In this protocol the biaxial strain in the (001) plane is varied until the band gap of HfSiGe2O8 (Pm), calculated with r2SCANh in the unnamed plane-wave code, matches 3.50 eV within 0.01 eV. All calculations start from crystal structures that had been relaxed beforehand with PBEsol. Within the present set of calculations, the setting can take only the values -1.6, -0.8, 0, +0.8 and +1.6 %, and values in between are not accessible.

The search opens with a run at +0.8 %, which gives 3.41 eV. Because the value is too low and the direction of the change is not yet known, a second calculation is carried out at -0.8 %, giving 3.46 eV. Fitting a straight line to the last two results suggests a setting of about -2.08 %. The run at -1.6 %, which is closest to this estimate, gives 3.50 eV. The run at -1.6 % gives 3.50 eV, which is within the tolerance, so the search is complete after three runs.